This part of the work searches over strain along [001] under uniaxial stress for SiGe3 (Pmn2_1) until its band gap matches 0.18 eV to within 0.01 eV, using r2SCAN calculations in VASP. Before these calculations, we relaxed all structures with PBEsol. Only -0.75, 0, +0.75 and +1.5 % are open to us as settings for the runs.

We started at -0.75 % and got 0.41 eV. A value that is too high from the very end of the range narrows things down to one side. Our next run therefore used +0.75 %, and it returned 0.28 eV.

Drawing a straight line through the last two results puts the target near +1.90 %. We ran the closest available setting, +1.5 %, and got 0.18 eV. With that inside the tolerance, we can stop. The search used three runs altogether.